## On the biaxial strain in the (010) plane required for a given density of states near the Fermi level of SrHfNi4Si4 (C2/m)

This section seeks the biaxial strain in the (010) plane that brings the density of states near the Fermi level of SrHfNi4Si4 (C2/m) to 0.649 states/eV per atom within 0.005 states/eV per atom, using a series of PBEsol calculations in SIESTA 5.4.2. The set of settings at which calculations were possible is limited to -3, -1.5, 0, +1.5 and +3 %.

A first run is made at 0 %, giving 0.634 states/eV per atom. As the value is too low and the direction of change is not yet known, a further calculation is performed at -1.5 %. It gives 0.609 states/eV per atom. A straight line through the last two results reaches the target at about +0.9 %. The nearest available setting is +1.5 %, which gives 0.658 states/eV per atom. No setting satisfies the requirement. The target, 0.649 states/eV per atom, falls between the results obtained with the neighbouring settings 0 % and +1.5 %, and neither is within the tolerance. Setting +1.5 % comes nearest, with 0.658 states/eV per atom. Interpolating linearly between the two gives approximately +0.9 %.